**Adjusting the pressure to give Mg3ZnO4 (Pm-3m) a chosen maximum zone-centre phonon frequency without LO shift**

The aim is a maximum zone-centre phonon frequency without LO shift of 587.05 cm⁻¹ for Mg3ZnO4 (Pm-3m), within 4.00 cm⁻¹, by changing the pressure. Each setting was calculated with r2SCAN, using the unnamed plane-wave code. One thing to be aware of is that the setting cannot be varied freely. Runs are possible at 0, 5, 10, 15 and 20 GPa and at no other values.

A first run at 0 GPa gives 532.19 cm⁻¹. Starting at an extreme setting has a useful consequence here: the value was too low, so every remaining candidate lies on the same side. The next run used 5 GPa and returned 551.68 cm⁻¹. From the last two runs, a linear estimate gives about 14.1 GPa. Taking the nearest available setting, 15 GPa, the result is 589.81 cm⁻¹. That is within the tolerance, so the search stops here.